Target: a minimum direct gap of 3.8 eV, within 0.1 eV. Candidates: 9 crystals that contain zirconium. Method: G0W0@r2SCAN in VASP 6.6.1, one candidate per run. The structures used here come from a prior relaxation with HSE06.

The mean atomic mass of every candidate is already known and is listed below.

```
candidate         mean atomic mass (u)
ZrAl2PbO6 (R32)                     45
SrZrAl2O6 (R32)                     33
ZrO2 (P2_1/c)                       41
ZrSnPb2O6 (Pmm2)                    72
Ca2ZrO4 (I4/mmm)                    34
Li8ZrSnO8 (Amm2)                    22
BaZrAl2O6 (R32)                     38
ZrTiO4 (I-4m2)                      34
Zr3TiO8 (I-42m)                     37
```

Among crystals that contain zirconium, a higher mean atomic mass has mostly gone with a smaller minimum direct gap in earlier results. The search uses this as a guide.

1. Run 1: Ca2ZrO4, with a minimum direct gap of 5.5 eV.
2. Above target, so the next candidate is ZrSnPb2O6, with a higher mean atomic mass of 72 u. It gives 3.8 eV.

This matches 3.8 eV within the tolerance. The search ends here.